For BaPt5 (P6/mmm), the share of Pt replaced by Ag is varied until the calculated lattice parameter a equals 5.642 Å within 0.001 Å. All runs use MACE-MPA-0 in MACE 0.3.16. Only the following settings can be evaluated: 0, 3.33, 6.67 and 10 %.

A first calculation at 3.33 % yields 5.645 Å. The result lies above the target. To establish the direction, a second run is carried out at 0 %, which yields 5.647 Å. The result moved away from the target, so the direction is reversed. At 10 %, the value is 5.638 Å. From a straight line through the previous two points, the target should be reached at roughly 5.6 %. The next run, at 6.67 %, gives 5.642 Å. This satisfies the tolerance, and the search is concluded.